# What thickness of a film with (11-20) faces gives Zn3CdS4 (P3m1) the band gap we want?

At which thickness of a film with (11-20) faces does the band gap of Zn3CdS4 (P3m1) reach 2.36 eV, give or take 0.03 eV? Calculations with PBE in the unnamed plane-wave code can answer that. Results can be obtained for 3.9, 5.9, 7.8 and 9.8 Å and nothing in between.

A first calculation at 9.8 Å yields 2.16 eV.

The opening run sat at one end of the range of settings, and its value was too low. With only one direction left to explore, we move to 5.9 Å, which produces 2.35 eV. This is close enough to the target of 2.36 eV, and the search stops.